We seek the share of Nb replaced by Ta at which the lattice parameter c of NbBrN (P3m1) comes to 22.2591 Å, within 0.0020 Å. Each run is a calculation with PBE+D3(BJ) in VASP. Calculations can be run only at the settings 0, 25, 50, 75 and 100 %.

The first run, at 50 %, gives 22.2555 Å.

The result lies below the target. A single run cannot reveal the trend, so the next run is at 75 %. The value there is 22.2601 Å.

This meets the target of 22.2591 Å within the tolerance. The search stops after two runs.

An interpolation between the runs places the exact value of 22.2591 Å near 69.6 %.